## Selecting one of the crystals of space group P31m by its band gap

Among 10 crystals of space group P31m, one is sought whose band gap lies within 0.08 eV of 0.60 eV. Each candidate is calculated in turn with mBJ in VASP 6.6.1. Before these calculations, all structures were relaxed with PBEsol.

Already available for all candidates is the mean atomic mass, tabulated below.

| candidate | mean atomic mass (u) |
|---|---|
| Al2Ga3InSb6 | 92.4 |
| Zn3Hg3TeSe5 | 110.0 |
| Al3Ga2BAs6 | 56.7 |
| AlGa2In3N6 | 49.6 |
| Zn3Hg3Te5Se | 126.2 |
| InB5N6 | 21.1 |
| Na6S5O | 26.2 |
| MgZn5O6 | 37.3 |
| Ga3B3As5N | 52.5 |
| Al5InAs6 | 58.3 |

Earlier work on crystals of space group P31m shows that a higher mean atomic mass is mostly found together with a smaller band gap, and this is used to direct the search. The calculation of Al5InAs6, as first candidate, yields 2.21 eV. Since the value lies above the target, Al2Ga3InSb6 is chosen for its higher mean atomic mass of 92.4 u. Its result is 0.62 eV. The crystal sought has thus been found, and the search is complete.